Which of 11 films with (11-20) faces that contain sulfur has an electron affinity of 4.0 eV, within 0.1 eV? To answer this, the electron affinity was calculated one candidate at a time using PBEsol in Quantum ESPRESSO. For each of the candidates, the band gap had already been calculated previously, and the values are listed below.

```
candidate,crystal structure,film,band gap (eV)
SnPbSeS(11-20),R3m,6.3 Å,0.29
MgZnHgS3(11-20),P3m1,4.0 Å,2.76
Zn3Cd2S5(11-20),R3m,3.9 Å,2.58
Sc2SeSO(11-20),P6_3mc,5.3 Å,1.52
Zn2SeS(11-20),P3m1,3.9 Å,2.95
ZnIn4P4S(11-20),R3m,4.1 Å,1.67
In2CS(11-20),P3m1,5.7 Å,0.20
Pb5Te2Se2S(11-20),R3m,8.8 Å,0.98
GeS(11-20),R3m,7.5 Å,0.87
MgZn2CdS4(11-20),P3m1,3.9 Å,2.91
ZnCdHgS3(11-20),P3m1,8.0 Å,1.42
```

For films with (11-20) faces that contain sulfur, earlier results indicate that a larger band gap usually goes together with a smaller electron affinity. This helped in deciding which candidate to try.

The search begins with Pb5Te2Se2S(11-20), for which the calculation gives 3.8 eV. Because the last result is too low, SnPbSeS(11-20) was taken next, as its band gap of 0.29 eV is smaller, and the calculation gives 4.0 eV. This value is sufficiently close to the target, so this crystal is the one the search was aiming for.